Calculations with r2SCAN, performed in VASP 6.6.1, are used to determine the pressure at which HfCo2 (cubic Laves) attains a change in volume per atom of -4.188 %, within 0.200 %. The setting can take only the values 3, 6, 9 and 12 GPa, and no others are available for calculation.

Starting at 6 GPa, the calculation gives -2.585 %. The value lies above the target. To establish the direction, a second run is made at 9 GPa, with the result -3.760 %. The direction was correct, though the step was too small. At 12 GPa, further along, the result is -4.881 %. The target value, -4.188 %, falls between the results for 9 GPa and 12 GPa, which are neighbouring settings. Neither result lies within the tolerance, and the search therefore found no suitable setting. The setting 9 GPa comes closest, with -3.760 %, and a linear estimate places the target near 10.1 GPa.